Screening crystals that contain arsenic for a target minimum direct gap

The question was which of these 13 crystals that contain arsenic has a minimum direct gap of 1.517 eV, give or take 0.100 eV. I ran the candidates one by one with G0W0@PBE in VASP 6.6.1. All crystal structures come from an earlier relaxation with r2SCAN.

These are the known mean atomic masses of the candidates:

| candidate | mean atomic mass (u) |
|---|---|
| CaBe2As2 (P-3m1) | 41.59 |
| Al3InAs4 (P-43m) | 61.93 |
| AlB2As2P (P3m1) | 38.24 |
| B2AsP (P-4m2) | 31.88 |
| Ga2AsP (Pmn2_1) | 61.34 |
| AsF3 (Fm-3m) | 32.98 |
| Al2Ga2SbAs3 (Pm) | 67.49 |
| AlIn3As4 (P-43m) | 83.89 |
| SrCd2As2 (P-3m1) | 92.46 |
| AlGa4As5 (I-4) | 68.05 |
| YAlAs2 (P3m1) | 66.43 |
| B3AsP2 (I-4m2) | 28.22 |
| BAs (zinc blende) | 42.87 |

Among crystals that contain arsenic, a higher mean atomic mass mostly goes with a smaller minimum direct gap. That guides the choice here. First up was AlB2As2P. The result was 2.447 eV. That is too high, so I picked a crystal with a higher mean atomic mass: Al3InAs4, at 61.93 u. It gave 1.976 eV. The last two results, on a straight line, call for a mean atomic mass near 85.02 u. Among the remaining crystals, AlIn3As4 is closest with 83.89 u. Its result was 0.764 eV. From the last two results, a linear estimate suggests a mean atomic mass of about 70.25 u. So I ran AlGa4As5, whose mean atomic mass of 68.05 u is closest. That gave 1.559 eV. This one fits, so I stopped here.